The aim was to find which of 9 crystals of space group P4/mmm had an elastic constant C11 of 73.5 GPa, within 6.0 GPa. The elastic constant C11 was calculated for one candidate at a time with PET-OMat-S in UPET. Values of the volume per atom were available from earlier calculations for all candidates. They are collected in the table below.

```
candidate,volume per atom (Å³)
YInN2,14.03
ZrTi3Nb2N6,10.59
Sr2VGaO6,12.00
Pb4TeSe2S,30.75
Co6WMo,11.53
MnGa2,16.12
FeCo2Pd,12.34
RbYMo2O6,13.23
BaSrHf2O6,14.50
```

In earlier results for crystals of space group P4/mmm, those with a larger volume per atom mostly had a lower elastic constant C11, and this trend guided the search. BaSrHf2O6 was taken as the first candidate. Its elastic constant C11 was 320.5 GPa. The value exceeded the target, so the search moved to a larger volume per atom, taking Pb4TeSe2S (30.75 Å³). It gave 70.9 GPa. With this, the crystal matching 73.5 GPa had been found, after two runs.